# Controlling the Young's modulus of Na3P (I4/mmm) with the share of P replaced by Sb: a worked exercise

The task is to find the share of P replaced by Sb that brings the Young's modulus of Na3P (I4/mmm) to 39.3 GPa, within 0.6 GPa. Each run is a calculation with PET-MAD-S 1.6 in UPET. Runs are possible only at the settings 0, 33.3, 66.7 and 100 %.

A first calculation at 100 % yields 31.4 GPa. A first result below the target at the outermost setting leaves only one direction open. The search therefore turns to 66.7 % and finds 37.3 GPa.

The last step went the right way, but not far enough. We continue to 33.3 %. This gives 39.2 GPa. The tolerance is met. The search took three runs.

All runs from this exercise are collected in the following table. The order is the order of calculation.

```
share replaced (%)	Young's modulus (GPa)
100	31.4
66.7	37.3
33.3	39.2
```